Which of 12 crystals that contain nitrogen has a shear modulus of 83.48 GPa, within 5.00 GPa? This was determined by calculating the shear modulus of one candidate at a time in MACE with MACE-MPA-0. Values of formation energy known from earlier calculations are listed below for each candidate:

```
candidate	structure	formation energy (eV/atom)
TaSiN2	P3m1	-0.726
Hf4AlN3	P6_3/mmc	-1.444
Hf4C3N	Pm-3m	-1.286
Al3BP3N	Amm2	-0.598
Y4AlN5	C2/m	-1.465
ZrTa5N6	C2/m	-1.080
Sc6TiAlN8	Fm-3m	-1.803
Ti2Cr6CN3	C2	-0.516
GaIn2As2N	P3m1	-0.035
Sc2AlGaN4	P4/mmm	-1.176
Hf3MoN2	Amm2	-1.066
Y2ScInN4	R-3m	-1.261
```

Earlier results for crystals that contain nitrogen indicate that those with a higher formation energy mostly have a lower shear modulus, and the choice was guided by this.

1. Starting with Sc6TiAlN8, a value of 164.01 GPa is found.
2. The value is too high. A candidate with a higher formation energy, Hf3MoN2 at −1.066 eV/atom, was calculated next and yields 65.30 GPa.
3. A linear estimate from the last two results places the target near a formation energy of −1.202 eV/atom. The closest remaining candidate is Sc2AlGaN4, at −1.176 eV/atom, which gives 123.56 GPa.
4. From a straight line through the two most recent results, a formation energy of about −1.100 eV/atom is expected to meet the target. ZrTa5N6, with −1.080 eV/atom, is nearest among those left and yields 80.18 GPa.

With the target of 83.48 GPa matched within tolerance, the search ends at this crystal after four runs.